The aim is a volume per atom of 24.08 Å³ for CdZnS2 (P-4m2), within 0.20 Å³, by changing the share of S replaced by Se. Each setting was calculated with PBEsol, using GPAW. Keep in mind that we can only run the calculations at 0, 25, 50, 75 and 100 %, so the answer has to be one of those settings.

At 100 %, the starting point, the result is 25.04 Å³.

Starting at an extreme setting has a useful consequence here: the value was too high, so every remaining candidate lies on the same side. The next run used 75 % and returned 24.18 Å³.

Since this is within the tolerance, the search is finished, with two runs in total.